Which share of Ag replaced by Au gives Ag (fcc) a maximum zone-centre vibration frequency of 120.9 cm⁻¹, within 3.0 cm⁻¹? We answer this with EAM calculations in LAMMPS. Runs are available at 0, 25, 50, 75 and 100 % and at no other setting, so the answer must be one of these.

A first calculation at 50 % gives 168.3 cm⁻¹. The result is above the target. To find the direction, we run at 0 % as well, and obtain 173.5 cm⁻¹.

The change goes the wrong way. On the other side, at 75 %, we find 149.3 cm⁻¹. We are moving toward the target, but too slowly. A run further on, at 100 %, gives 121.1 cm⁻¹. The result matches 120.9 cm⁻¹ within the tolerance, which ends the search.

We now collect the runs above in one table, keeping the order in which they ran.

```
share replaced (%)  max. vibration at Γ (cm⁻¹)
50                                       168.3
0                                        173.5
75                                       149.3
100                                      121.1
```